### Selecting from films with (010) faces that contain silicon by work function

From a set of 10 films with (010) faces that contain silicon, a crystal with a work function of 4.70 eV, within 0.05 eV, is to be found. For this, PBE calculations in VASP are carried out on one candidate after another.

The table below lists the mean nearest-neighbour distance of each candidate, as obtained in earlier calculations.

```
candidate        crystal structure    film  mean nearest-neighbour distance (Å)
HfTiSi4(010)                  Amm2   7.2 Å                               2.4958
ZrSi(010)                     Cmcm  19.9 Å                               2.6387
ZrTiSi2(010)                Pmc2_1   5.2 Å                               2.5251
Zr3Ru2WSi3(010)               Amm2   5.9 Å                               2.5664
YbZrSi2(010)                  Amm2   4.1 Å                               2.6138
NiPtSi2(010)                Pmc2_1  17.6 Å                               2.3382
VW2Si4Ge2(010)                Fmmm   4.0 Å                               2.5225
Ni2SiGe(010)                Pmn2_1   5.4 Å                               2.3548
SrZn2Si2(010)                 Imm2   8.9 Å                               2.6351
TiSi2(010)                    Fddd   8.3 Å                               2.5149
```

In earlier results for films with (010) faces that contain silicon, the mean nearest-neighbour distances and work functions mostly move in opposite directions: a larger mean nearest-neighbour distance goes with a smaller work function. The search draws on this.

The first crystal taken up is VW2Si4Ge2(010), and its work function is found to be 4.47 eV.

To bring the result up, a candidate with a smaller mean nearest-neighbour distance is needed. The next calculation is for TiSi2(010), with a mean nearest-neighbour distance of 2.5149 Å, and gives 4.51 eV.

As the value is too low, a candidate with a smaller mean nearest-neighbour distance is selected, namely Ni2SiGe(010), with 2.3548 Å. Its result is 4.71 eV.

This crystal is therefore the one sought, and the search ends here.